Among 11 crystals that contain carbon, we look for one with a Fermi velocity of 7.782 ×10⁵ m/s, within 0.200 ×10⁵ m/s. Each candidate is calculated in turn with PBEsol in Quantum ESPRESSO 7.5. The structures used here had first been relaxed with r2SCAN.

The table below gives the known mean atomic mass of every candidate.

```
candidate,structure,mean atomic mass (u)
NbMoCN,P4/mmm,53.72
Nb2SiC,R-3m,56.48
HfNbCN,P4/mmm,74.35
NbWC2,Pmm2,75.19
Nb2GeC,R-3m,67.61
ZrWC2,Pmm2,74.77
VWC2,Pmm2,64.70
TaWC2,Pmm2,97.20
HfWC2,Pmm2,96.59
ZrNbCN,P4/mmm,52.54
TiNbCN,P4/mmm,41.70
```

The choice of candidate follows a pattern seen earlier for crystals that contain carbon. Where the mean atomic mass is higher, the Fermi velocity is mostly lower.

Starting with ZrWC2, we obtain a Fermi velocity of 2.922 ×10⁵ m/s.

This is too low, so a crystal with a lower mean atomic mass is next: ZrNbCN, with 52.54 u. It gives 7.825 ×10⁵ m/s.

This result lies within the tolerance, which identifies the crystal being searched for.